This search covers 10 crystals that contain titanium. The target is a shear modulus of 130.1 GPa, within 3.0 GPa, and each candidate gets its own MACE-MPA-0 run in MACE. Here is the volume per atom of each candidate, taken from earlier calculations.

| candidate | volume per atom (Å³) |
|---|---|
| TiMo3C2N2 (P3m1) | 10.170 |
| Sr2TiO4 (I4/mmm) | 14.001 |
| TiNbMo2 (Heusler) | 16.559 |
| TiPdSi (P-62m) | 14.852 |
| Zr2TiNbSi4 (Pm) | 16.428 |
| TiWSi2Ge2 (C2) | 14.591 |
| TiV2Si2C5 (R3m) | 11.508 |
| Ba2Ti2S5O (I4/mmm) | 21.016 |
| TiTa2CN2 (Pm) | 11.367 |
| ZrTiSe2S2 (Cmmm) | 22.884 |

We use a trend from earlier results for crystals that contain titanium: where the volume per atom is larger, the shear modulus is mostly lower.

First candidate: Sr2TiO4, with 69.6 GPa. Since the result is too low, the next candidate has a smaller volume per atom: TiTa2CN2, at 11.367 Å³, giving 90.5 GPa. Too low. Next is TiMo3C2N2, whose volume per atom is smaller, at 10.170 Å³. The result is 130.6 GPa. That matches 130.1 GPa. The search ends after three runs.